Here the task is to tune the strain along [001] under uniaxial stress until the Fermi velocity of Mn2ZnAl (P4/mmm) is 3.78 ×10⁵ m/s, within 0.01 ×10⁵ m/s. The runs are done with PBE in VASP 6.6.1. For the geometry, we used structures that had already been relaxed with PBEsol. The available runs cover -1.6, -0.8, 0, +0.8 and +1.6 %, and no other settings.

We start at -0.8 % and get 3.68 ×10⁵ m/s. The result is too low, but a single run cannot tell us which way to move. A second run at 0 % gives 3.72 ×10⁵ m/s. The last step went the right way but not far enough, so we go on to +0.8 %. It gives 3.75 ×10⁵ m/s. A linear estimate based on the last two runs points to about +1.60 %. We take the nearest available setting, +1.6 %, which gives 3.78 ×10⁵ m/s. This is within the tolerance, so the search ends here.